We look for the biaxial strain in the (001) plane that brings the minimum direct gap of MgO (rock salt) to 4.39 eV, with a tolerance of 0.02 eV, using PBE calculations in VASP. The runs are restricted to -1.6, -0.8, 0, +0.8 and +1.6 %, and no other settings can be used.

Starting at 0 %, we obtain 4.49 eV.

That value is too high, but a single run does not show in which direction to move. A second run at -0.8 % gives 4.57 eV.

A straight line through the last two runs reaches the target at about +1.00 %. The nearest available setting is +0.8 %, which gives 4.38 eV.

That is within the tolerance, so the search finishes after three runs.